**Target bulk modulus: a search across crystals of two elements**

This section describes how I searched 15 crystals of two elements for a bulk modulus of 227 GPa (within 8 GPa), computing the bulk modulus for each candidate in turn with PET-MAD-S 1.6 in UPET 0.3.1. For reference, the candidates and their mean nearest-neighbour distance, known from earlier calculations, are:

```
candidate    structure  mean nearest-neighbour distance (Å)
V5Sn              Cmmm                               2.5500
NbMo              Cmme                               2.7323
Ti2W3             C2/m                               2.7240
V2C          CdI2 type                               2.0131
VN            wurtzite                               1.8791
InN          NiAs type                               2.3496
Ge7C              Amm2                               2.2393
GaBi       zinc blende                               2.7527
InPd7            Fm-3m                               2.7922
MoB2          P6_3/mmc                               1.9377
ReO3         ReO3 type                               1.8731
ZrAl2      cubic Laves                               2.7958
YB2             P6/mmm                               2.1802
Ta2C             P-31m                               2.1728
Ge5Pb            I-4m2                               2.5326
```

In earlier results for crystals of two elements, the ones whose mean nearest-neighbour distance is larger mostly have a bulk modulus that is lower. This trend, which I apply only within crystals of two elements, guided the choice.

1. For the first candidate, NbMo, the calculation gives 147 GPa.
2. Since the result falls short of the target, the next candidate has a smaller mean nearest-neighbour distance. I took InN (2.3496 Å) and obtained 172 GPa.
3. To raise the result, I turned to V2C, which has a smaller mean nearest-neighbour distance of 2.0131 Å. Its result is 213 GPa.
4. From a linear estimate based on the last two results, the target corresponds to a mean nearest-neighbour distance near 1.8982 Å. The closest remaining candidate is VN, with 1.8791 Å. Its result is 226 GPa.

VN meets the target with 226 GPa, after four runs.